## Search for the biaxial strain in the (001) plane at which InCo2Ni (I4/mmm) reaches a target volume per atom

Sought: the biaxial strain in the (001) plane at which InCo2Ni (I4/mmm) has a volume per atom of 13.25 Å³, within 0.01 Å³. Calculated with PET-OMat-S in UPET. The available settings are limited to -1.2, 0, +1.2 and +2.4 %.

A first run at −1.2 % yields 13.04 Å³.

The current value is too low. It is known that stretching a crystal usually gives it more volume. The next setting is therefore 0 %, giving 13.12 Å³.

A straight line through the last two runs reaches the target at about +2.0 %. The nearest available setting, +2.4 %, gives 13.25 Å³.

That is close enough to the target, so the search stops here.